Search over pressure for the target band gap of ZnSe (wurtzite)

Objective: find the pressure at which the band gap of ZnSe (wurtzite) reaches 1.387 eV, within 0.006 eV. Method: PBEsol calculations in VASP 6.6.1. Runs are available only at the following settings: 0, 0.5, 1 and 2 GPa.

Run 1 at 0 GPa: 1.275 eV. First run at an extreme setting: value too low. Remaining settings are all on one side. Next run: 0.5 GPa, result 1.304 eV. Drawing a straight line through the last two points puts the target near 1.93 GPa. The run at 2 GPa, the closest available setting, gives 1.390 eV. The target of 1.387 eV is met within tolerance, and the search stops here.